Among 9 crystals that contain aluminium, we look for one with a band gap of 1.811 eV ± 0.100 eV. Candidates are calculated one by one with TASK in GPAW 26.7.0. The calculations start from structures that had already been relaxed with LDA. The mean atomic mass of each candidate is already known:

| candidate | mean atomic mass (u) |
|---|---|
| GaAlN2 (P3m1) | 31.18 |
| AlGa2InAs4 (Cm) | 72.62 |
| AlInP2 (Pmc2_1) | 50.94 |
| Ga3AlN4 (P-43m) | 36.52 |
| Al2GaInP4 (Pm) | 45.30 |
| Ca2TaAlO6 (I4/m) | 38.41 |
| InAlN2 (P3m1) | 42.45 |
| AlIn2SbAs2 (Imm2) | 88.04 |
| GaAlP2 (Pmc2_1) | 39.66 |

In earlier results on crystals that contain aluminium, the band gap was mostly smaller for those with a higher mean atomic mass. This trend guides the choice.

For Al2GaInP4, the first candidate, the calculated band gap is 2.114 eV.

To bring the value down, the next choice has a higher mean atomic mass: AlGa2InAs4, with 72.62 u, giving 1.845 eV.

This is the crystal the search was looking for. It took two runs.